The target is an in-plane stress of -1.57 GPa for CsLiH4SO5 (Cm), to within 0.10 GPa. The setting varied is biaxial strain in the (001) plane, and each run uses PBE in VASP. Calculations are available only at the following settings: -3, -1.5, +1.5 and +3 %.

Starting at +3 % yields 1.32 GPa. Given that more stretching needs more tensile stress, and that the present result is too high, the search continues with -1.5 %. The value there is -0.75 GPa. Drawing a straight line through the two latest results puts the target near -3.3 %. At -3 %, the nearest setting, the result is -1.56 GPa. That result meets the target of -1.57 GPa within the tolerance, so no further runs are needed.